I wanted one of 12 films with (010) faces with an electron affinity of 5.546 eV, within 0.050 eV. The candidates were calculated one by one with PBEsol+D3(BJ) in GPAW. For the geometries, I used structures that had already been relaxed with r2SCAN, a different method. For each candidate, the band gap is already available from earlier calculations:

| candidate | crystal structure | film | band gap (eV) |
|---|---|---|---|
| Ga6As5P(010) | Cm | 6.0 Å | 0.29 |
| Mg2Zn4Te3S3(010) | Cm | 18.5 Å | 1.29 |
| CsBaI3(010) | Pnma | 10.5 Å | 3.58 |
| Ag4TeSe(010) | Pc | 4.3 Å | 1.39 |
| NaNO2(010) | Imm2 | 8.1 Å | 1.76 |
| ZnCdSeS(010) | Pmc2_1 | 21.1 Å | 1.16 |
| Al3GaIn2As3P3(010) | Cm | 6.1 Å | 0.53 |
| Cd3Te2Se(010) | Imm2 | 6.7 Å | 1.53 |
| LiInSe2(010) | Pna2_1 | 8.4 Å | 1.89 |
| AlGa2As2P(010) | Cm | 7.9 Å | 1.11 |
| Ge2SnN4(010) | P2_1/m | 8.0 Å | 0.25 |
| AlIn2P3(010) | Cc | 10.5 Å | 1.44 |

The earlier results for films with (010) faces point to a trend: a larger band gap mostly goes along with a smaller electron affinity. That's what guides the choice here. CsBaI3(010) comes first, at 2.242 eV. The value falls short, so the search moves to a smaller band gap. Ge2SnN4(010), with 0.25 eV, comes out at 5.542 eV. It's within the tolerance, so this is the one. Total: two runs.